# Target band gap of Na4SeS (P4/mmm): determination of the biaxial strain in the (001) plane

At which biaxial strain in the (001) plane does the band gap of Na4SeS (P4/mmm) reach 2.031 eV, within 0.007 eV? Calculations with LDA in CP2K 2026.2 answer this. The choice of setting is restricted to -2, -1, 0, +1 and +2 %.

The search begins at 0 %, giving 2.111 eV. This is too high, and one run does not show which way to go, so a second run follows at -2 %. It gives 2.180 eV. The last two runs, joined by a straight line, reach the target at about +2.3 %. The run at +2 %, the nearest setting, yields 2.035 eV. This meets the target within the tolerance, and no further runs are needed.